We searched 9 crystals that contain gallium for one with a band gap of 1.233 eV, within 0.050 eV, computing the band gap of each candidate in turn with PBE in FLEUR MaX-R8.1. Each structure was first relaxed with PBEsol, and these calculations started from the result.

Below, each candidate is shown with its known mean atomic mass.

```
candidate,structure,mean atomic mass (u)
ScGaSb2,P3m1,89.55
ScGaIn2N4,R-3m,50.04
Sc2AlGa2N5,R-3m,32.64
Al2GaInNi4,Pmmm,59.16
GaNi2Cu,Heusler,62.66
Ga5InN6,P4/mmm,45.62
Ga2InN3,I-4m2,49.38
Al2GaInO6,P-3m1,33.45
GaInSbAs,C2/m,95.31
```

The choice is guided by earlier results for crystals that contain gallium, in which a higher mean atomic mass mostly came with a smaller band gap.

1. The search began with ScGaSb2, with a result of 0.518 eV.
2. Too low, so a lower mean atomic mass was needed next. GaNi2Cu, with a mean atomic mass of 62.66 u, yields 0.000 eV.
3. The result for GaNi2Cu moved away from the target, against the rule of thumb, so the mean atomic mass is clearly not all that counts. We continued the search nonetheless. Since the result is too low, we chose Sc2AlGa2N5, whose mean atomic mass is lower at 32.64 u, and obtained 1.187 eV.

The result falls within the tolerance, so this is the crystal the search was looking for.